Finding the biaxial strain in the (001) plane that gives YFe2Ge2 (I4/mmm) the density we want

At which biaxial strain in the (001) plane does YFe2Ge2 (I4/mmm) reach a density of 7.31 g/cm³, within 0.01 g/cm³? We answer that by running PBEsol calculations in VASP. We can only run it at 0, +0.75, +1.5 and +2.25 %, so those are the settings to pick from.

The first run, at +0.75 %, gives 7.38 g/cm³.

We know that stretching a crystal usually lowers its density. With the current value too high, the sensible next step is +2.25 %, and that gives 7.31 g/cm³. We can stop here. At +2.25 % the value is 7.31 g/cm³, which meets the target of 7.31 g/cm³, after two runs.